For Mg2ZnCdO4 (P4/mmm), I'm looking for the biaxial strain in the (110) plane that gives an in-plane stress of 5.49 GPa ± 0.60 GPa, using PBE in SIESTA 5.4.2. For this check, the available settings are -2, -1, +1 and +2 %, so the answer has to come from one of those.

The first calculation, at -1 %, gives -2.77 GPa.

More stretching needs more tensile stress. Given that the value is too low, +1 % is the sensible next setting, and it gives 3.04 GPa.

A linear estimate gives about +1.8 %. The closest available setting is +2 %, with 5.61 GPa.

This one is inside the tolerance, and the search ends with three runs.